I want to find which of 14 crystals that contain gold has a density of 9.3 g/cm³, within 0.3 g/cm³. I calculate the density for one candidate at a time with PBEsol in VASP.

Candidates with their mean atomic mass, known in advance:

| candidate | structure | mean atomic mass (u) |
|---|---|---|
| In2Ni3Au | P-6m2 | 100.45 |
| InCoAu2 | P3m1 | 141.92 |
| AuW | CsCl type | 190.41 |
| Cu2Ag2Au3Sn2 | P3m1 | 130.13 |
| TiAg2Au | P4/mmm | 115.14 |
| LaAuO2 | Pnnm | 91.97 |
| Au3Bi2Sb | P3m1 | 188.44 |
| CsAu3Se2 | P-3m1 | 146.96 |
| NiAuSi4 | P4/mmm | 61.33 |
| NbAu3Se4 | P-43m | 124.96 |
| InAuPdSb | P3m1 | 134.99 |
| Ni2AuSn | P4/mmm | 108.27 |
| Cu7AuO4 | P2/m | 58.82 |
| RbAl6Au4 | P-6m2 | 94.11 |

I go by a trend among crystals that contain gold: a higher mean atomic mass usually comes with a higher density. First run: AuW, with a density of 19.4 g/cm³. Above target. Next candidate: NiAuSi4, mean atomic mass 61.33 u, which is lower. It gives 6.6 g/cm³. A straight line through the last two results puts the target at a mean atomic mass of about 88.56 u. Among those left, LaAuO2 comes nearest (91.97 u), and it gives 9.2 g/cm³. Good enough: this crystal meets the target, and it took three runs.